Among 12 crystals that contain phosphorus, the task is to find one with a minimum direct gap of 0.63 eV, within 0.10 eV. The minimum direct gap is calculated with r2SCAN+rVV10 in VASP 6.6.1, one candidate at a time. Structural relaxation was done in advance with r2SCAN, and these calculations start from the relaxed structures. The table below lists the mean atomic mass of each candidate, which is already known.

| candidate | structure | mean atomic mass (u) |
|---|---|---|
| In5As3P2 | Imm2 | 86.1 |
| Ga4SbAs2P | P-42m | 72.7 |
| Al2Ga2SbP3 | Amm2 | 51.0 |
| TaAl2PO8 | P2 | 32.8 |
| InPO4 | P3_121 | 35.0 |
| InBP2 | R3m | 46.9 |
| Al2Ga6AsP7 | P3m1 | 47.8 |
| Al4As2PN | Cm | 37.8 |
| Mg4PBr5 | P-62m | 52.8 |
| AlIn2SbP2 | Imm2 | 73.4 |
| Sr2InPO6 | P4/mmm | 41.7 |
| Al5GaAs3P3 | P3m1 | 43.5 |

Among crystals that contain phosphorus, a higher mean atomic mass has mostly gone together with a smaller minimum direct gap in earlier results, and the search uses this to choose the next candidate.

The first candidate is In5As3P2, and its minimum direct gap comes out at 0.37 eV.

That is too low. A candidate with a lower mean atomic mass is needed, so AlIn2SbP2 (73.4 u) comes next and gives 0.66 eV.

This crystal meets the requirement, and the search ends here.